**Searching crystals of the Cu3Au type for a target maximum zone-centre phonon frequency without LO shift**

The aim is to find, among 9 crystals of the Cu3Au type, a crystal whose maximum zone-centre phonon frequency without LO shift is 157 cm⁻¹ within 5 cm⁻¹. We use PBE in GPAW and calculate one candidate at a time. Earlier calculations give the mean nearest-neighbour distance for every candidate, as listed here.

| candidate | mean nearest-neighbour distance (Å) |
|---|---|
| Fe3Sn | 2.6978 |
| HfIr3 | 2.8034 |
| ZnAg3 | 2.8893 |
| LaIn3 | 3.3825 |
| Fe3Ge | 2.5789 |
| NbCo3 | 2.5700 |
| Fe3Si | 2.5337 |
| Ni3Pt | 2.5842 |
| Fe3Pt | 2.6485 |

Among crystals of the Cu3Au type, a larger mean nearest-neighbour distance has in earlier results mostly gone with a lower maximum zone-centre phonon frequency without LO shift, and we use this to pick the next candidate.

We start with Fe3Sn, which gives 254 cm⁻¹.

This is too high, so we go to a crystal with a larger mean nearest-neighbour distance: ZnAg3, whose mean nearest-neighbour distance is 2.8893 Å. It gives 160 cm⁻¹.

This crystal meets the target of 157 cm⁻¹, so the search stops after two runs.